## Screening crystals of space group R3m that contain carbon for a given elastic constant C12

Which of 12 crystals of space group R3m that contain carbon has an elastic constant C12 of 91.01 GPa, within 4.00 GPa? The elastic constant C12 is calculated with PET-MAD-S 1.6 in UPET, one candidate at a time. Each candidate has a formation energy from earlier calculations. These are listed below.

```
candidate   formation energy (eV/atom)
TiNbSiC                          −0.70
TaSi8SnC10                       −0.10
TiMoSiC                          −0.52
HfWMoC2                          −0.29
TaSi4Ge4C                         0.33
Al4SnC2                           0.05
NbMoSiC                          −0.31
TaNb3WC5                         −0.53
Al4SiC2                           0.13
Sb2CS                             0.73
Hf2Nb2C3N                        −1.11
TiNbAlC                          −0.71
```

Earlier results for crystals of space group R3m that contain carbon show that those with a higher formation energy mostly have a lower elastic constant C12. This guides the choice of candidates. For Al4SiC2, the first candidate, the elastic constant C12 is 58.04 GPa. The result falls short of the target. Next comes NbMoSiC, whose formation energy is lower at −0.31 eV/atom. Result: 144.18 GPa. Fitting a straight line to the last two points places the target near a formation energy of −0.04 eV/atom. TaSi8SnC10, with −0.10 eV/atom, is nearest among those left and yields 97.24 GPa. By a linear estimate, the target corresponds to a formation energy of about −0.07 eV/atom. Among the remaining crystals, Al4SnC2 at 0.05 eV/atom is closest. It gives 82.10 GPa. The search ended without a match. From the results so far and the search rule, the wanted crystal should have a formation energy between −0.10 eV/atom and 0.05 eV/atom. No untried candidate lies in that range. Closest result: TaSi8SnC10, with 97.24 GPa.